Screening crystals of space group P31m for a target shear modulus

Goal: among 9 crystals of space group P31m, find one with a shear modulus of 14.12 GPa within 3.00 GPa. Each candidate is calculated in turn with PBEsol using VASP 6.6.1. Listed below is the mean nearest-neighbour distance for each candidate, taken from earlier calculations.

| candidate | mean nearest-neighbour distance (Å) |
|---|---|
| Al6AsN5 | 1.9396 |
| Cd6TeSe3S2 | 2.5903 |
| Ge5SnC6 | 1.9881 |
| Al2GaIn3Sb6 | 2.7014 |
| Mg2Zn3CdO6 | 1.9819 |
| Al3Ga2BAs6 | 2.2936 |
| Mg3Zn2CdTe6 | 2.6968 |
| Zn6Te3Se2S | 2.4405 |
| Li5AgI6 | 2.7442 |

For crystals of space group P31m, a larger mean nearest-neighbour distance has mostly gone with a lower shear modulus in earlier results. The choice is guided by that.

1. First up: Li5AgI6, with a shear modulus of 4.80 GPa.
2. Below target, so the search moves to a smaller mean nearest-neighbour distance: Mg3Zn2CdTe6 at 2.6968 Å gives 14.46 GPa.

That matches the target of 14.12 GPa, so this is the crystal the search was looking for. Total: two runs.